Picking one of the crystals that contain zinc by its band gap

Our task is to find a crystal. It should have a band gap of 1.24 eV, within 0.10 eV. The candidates are 11 crystals that contain zinc, and we calculate them one by one with PBE in GPAW. All structures had been relaxed in advance. That relaxation used PBEsol, a different method. Each candidate has a known mean atomic mass. The following table lists them.

```
candidate	structure	mean atomic mass (u)
MgZnSn2O6	R3	42.3
ZnTe	zinc blende	96.5
ZnCdO2	P3m1	52.4
Zn4Pb4Te5S3	P3m1	114.0
ZnBe3SO3	Pm	21.6
ZnBeO2	I-42d	26.6
ZnSiS3	Cc	37.9
Zn4CdS5	P3m1	53.4
Zn3In2GeO8	Cm	44.7
Sr2Mn2ZnBi3	I4mm	122.2
MgZn2CdS4	P3m1	49.5
```

Earlier work on crystals that contain zinc gives us a hint. If the mean atomic mass is higher, the band gap is mostly smaller. We follow this hint when choosing.

Our first choice is MgZn2CdS4. For it we obtain 1.72 eV. The target is lower than this. We move to a crystal with a higher mean atomic mass. That is Zn4CdS5, at 53.4 u. The result is 1.52 eV. The value lies above the target. The next candidate should have a higher mean atomic mass. ZnTe has 96.5 u, and it gives 1.39 eV. The result is above what we want. We turn to Zn4Pb4Te5S3, which has a higher mean atomic mass of 114.0 u. Its calculation gives 0.00 eV. After four runs, the search has not found the crystal it was looking for. The search rule and the results so far both point to a mean atomic mass between 96.5 u and 114.0 u. We checked the remaining candidates against this range. None of them falls inside it. For comparison, the closest result was 1.39 eV, for ZnTe.